# Search of crystals with the half-Heusler structure for a set value of bulk modulus

This section records a search among 16 crystals with the half-Heusler structure for one with a bulk modulus of 50 GPa, with a tolerance of 6 GPa. Candidates are calculated one after another with PET-OMat-S using UPET.

Earlier calculations provide the mean nearest-neighbour distance of every candidate, as listed in the following table.

\begin{tabular}{lr}
\hline
candidate & mean nearest-neighbour distance (Å) \\
\hline
FeNiSb & 2.541 \\
TiGaAu & 2.638 \\
YNiBi & 2.809 \\
HfNiSi & 2.498 \\
MgCuSb & 2.699 \\
TiPtSi & 2.553 \\
TiCoP & 2.358 \\
LiCeBi & 2.979 \\
LaNiBi & 2.916 \\
CoNiSi & 2.321 \\
LiAgSe & 2.716 \\
NiMoSi & 2.419 \\
LaNiSb & 2.866 \\
BaSrSn & 3.572 \\
RuMoSi & 2.514 \\
LiMgSb & 2.754 \\
\hline
\end{tabular}

The choice is guided by earlier results for crystals with the half-Heusler structure: within that group, those with a larger mean nearest-neighbour distance mostly show a lower bulk modulus.

For TiGaAu, the first candidate, the bulk modulus comes out at 116 GPa.

The result is above the target, which points to a crystal with a larger mean nearest-neighbour distance. LiCeBi, whose mean nearest-neighbour distance is 2.979 Å, gives 47 GPa.

This is the crystal sought, as its value is close enough to 50 GPa.